### Screening of crystals of space group P-6m2 for longitudinal speed of sound

The search seeks, among 14 crystals of space group P-6m2, one with a longitudinal speed of sound of 3.6 km/s to within 0.2 km/s, calculating each candidate in turn with MACE-MPA-0 in MACE 0.3.16.

The mean nearest-neighbour distance of each candidate, known from earlier calculations, is listed below.

```
candidate  mean nearest-neighbour distance (Å)
Mn6NiIr                                 2.4976
CuRu5                                   2.6449
TaNb4N5                                 2.2262
Ta2AsP                                  2.5511
Cu2SnBi                                 2.6558
NiAg9                                   2.8512
TlAgTe                                  3.0619
Cu3Ag3Sn2                               2.8115
CaMg9FeCo                               2.7885
InNi3Bi                                 2.5416
In2CuGeO6                               1.9722
W4MoN5                                  2.1671
Co2NiCu                                 2.4846
In2Ni3Cu                                2.5285
```

The choice is guided by earlier results for crystals of space group P-6m2, in which the longitudinal speed of sound is mostly lower where the mean nearest-neighbour distance is larger.

The first candidate, Co2NiCu, gives a longitudinal speed of sound of 5.7 km/s. The value is too high. NiAg9 is calculated next, because its mean nearest-neighbour distance of 2.8512 Å is larger. The result is 3.6 km/s. It is thus the crystal sought, found after two runs.